For 8 crystals that contain gallium, the minimum direct gap is not yet known. The crystal that reaches 0.5 eV, within 0.1 eV, is located by calculating the candidates successively with PBEsol in ABINIT 10.8.3. Structural relaxation preceded these calculations and was carried out with PBE. As a guide, the table below gives the mean atomic mass, which is known for every candidate:

\begin{tabular}{lrr}
\hline
candidate & structure & mean atomic mass (u) \\
\hline
GaAlN2 & R3m & 31.2 \\
GaAlP2 & R3m & 39.7 \\
YGaN2 & P-4m2 & 46.7 \\
ScGaIn2N4 & P3m1 & 50.0 \\
AlGaSbP & R3m & 62.4 \\
GaAlAs2 & R3m & 61.6 \\
ScGa3N4 & P-6m2 & 38.8 \\
GaCuS2 & I-42d & 49.3 \\
\hline
\end{tabular}

Among crystals that contain gallium, a higher mean atomic mass has generally gone together with a smaller minimum direct gap in earlier results, and the search makes use of this.

The first candidate is YGaN2, for which the minimum direct gap comes out as 1.6 eV.

A higher mean atomic mass is called for, as the last value was too high. For AlGaSbP, with a mean atomic mass of 62.4 u, the calculation gives 0.3 eV.

On a linear estimate from the two most recent results, the target corresponds to a mean atomic mass near 60.0 u. The closest remaining candidate is GaAlAs2, at 61.6 u. Its result is 0.6 eV.

The search thus ends with this crystal, whose value matches the target of 0.5 eV within the tolerance.